### Finding a wanted electronic permittivity among crystals that contain aluminium

Among 12 crystals that contain aluminium, you look for an electronic permittivity of 9.2, with a tolerance of 0.2. The calculations run one by one in the unnamed code with PBE. We start from known values. The next table gives the minimum direct gap of each candidate from earlier work.

```
candidate,structure,minimum direct gap (eV)
ScAl3Ga2N6,C2/m,3.0
NaAlO2,R-3m,4.8
AlN,zinc blende,4.0
AlCuSiSe4,I-4,1.7
Sc4AlInN6,C2,1.8
YAlGa2N4,Pm,2.1
Al2InAs2P,Imm2,1.3
KAlF4,I-4m2,6.4
YAlO3,P6_3/mmc,3.9
Sc2AlInN4,Cm,1.6
Al6As5P,P31m,1.8
AlGa2N3,R3,2.4
```

For crystals that contain aluminium, previous calculations show that minimum direct gap and electronic permittivity mostly move in opposite directions. A larger minimum direct gap thus points to a lower electronic permittivity, and we choose accordingly. For Al2InAs2P, the first candidate, you obtain 10.2. To bring the value down, you take Sc4AlInN6, with a larger minimum direct gap (1.8 eV), and obtain 9.0. That matches the target of 9.2, and the search ends after two runs.